The question is which biaxial strain in the (0001) plane gives Rb6CuAuO2 (P-6m2) a density of 3.638 g/cm³, within 0.010 g/cm³. It is answered by calculations with PET-MAD-S 1.6, carried out in UPET 0.3.1. Calculations are available only at the following settings: 0, +1.2, +2.4 and +3.6 %.

The first run, at 0 %, gives 3.886 g/cm³. The next run uses +2.4 % and gives 3.715 g/cm³. This choice follows from the value so far being too high, since stretching a crystal usually lowers its density. Drawing a straight line through the last two results gives about +3.5 % for the target. The run is made at +3.6 %, the nearest available setting, and yields 3.632 g/cm³. This value is acceptable, being within the tolerance, and the search concludes with three runs in all.